### Target band gap of SiGeSn2Se8 (single layer) and the biaxial strain in its plane that yields it

For SiGeSn2Se8 (single layer), we vary the biaxial strain in its plane until the band gap matches 0.795 eV within 0.006 eV. All runs use HSE06 in VASP. We relax all crystal structures with PBE before these calculations. The available settings are limited to 0, +1.2, +2.4 and +4.8 %.

The search begins at 0 %, which gives 0.723 eV.

Since the first run starts from the edge of the range and gives too low a value, the search can only move one way. The run with +2.4 % follows and gives 0.792 eV. The result meets the target of 0.795 eV within the tolerance, so the search stops after two runs.